The question is which strain along [1-100] under uniaxial stress gives SnSe2 (CdI2 type) a minimum direct gap of 1.541 eV, with a tolerance of 0.009 eV. Runs with GLLB-SC in GPAW settle it. All structures enter these calculations after a prior relaxation with PBE+D3(BJ). We can run the calculation only at -2.25, -1.5, -0.75 and 0 %.

We begin at 0 % and obtain 1.369 eV. The search begins at one end of the available settings. The result lies below the target, which points the search inward. The run with −1.5 % follows and gives 1.489 eV.

From a linear estimate through the last two points, the target lies at about −2.15 %. At −2.25 %, the closest available setting, the calculation gives 1.543 eV. This meets the target 1.541 eV within the tolerance and ends the search after three runs.

For reference, the next table gathers all of these runs in the sequence in which they were performed.

| strain (%) | minimum direct gap (eV) |
|---|---|
| 0 | 1.369 |
| −1.5 | 1.489 |
| −2.25 | 1.543 |